Target: a band gap of 5.6 eV, with a tolerance of 0.2 eV. Candidates: 12 crystals that contain zinc. Each is calculated in turn with HSE06 in VASP 6.6.1. Before these calculations, the structures were relaxed with PBEsol. The table below gives the known mean atomic mass of every candidate.

| candidate | structure | mean atomic mass (u) |
|---|---|---|
| ZnCrTe2 | R-3m | 93.1 |
| Mg2ZnHgTe4 | Cm | 103.1 |
| CdZnS2 | P-4m2 | 60.5 |
| ZnCd2Se3 | I-4m2 | 87.9 |
| Mg3ZnSe2S2 | P3m1 | 45.0 |
| HfZnSi2O7 | C2 | 37.5 |
| ZnSO4 | F-43m | 26.9 |
| Li4MgZnSiGeO8 | Pm | 21.6 |
| ZnCd3Se3S | Cm | 83.9 |
| ZnGaTlO4 | R3m | 57.6 |
| ZnCdSiO4 | I2_12_12_1 | 38.6 |
| MgZn2CdTe4 | Pm | 97.2 |

Earlier results for crystals that contain zinc point to a trend. A higher mean atomic mass mostly comes with a smaller band gap, so we pick candidates accordingly. First up is ZnCrTe2, which gives 0.0 eV. Because the result is too low, Li4MgZnSiGeO8 is calculated next. Its mean atomic mass of 21.6 u is lower, and it yields 5.7 eV. This is the crystal we were looking for, so the search ends here.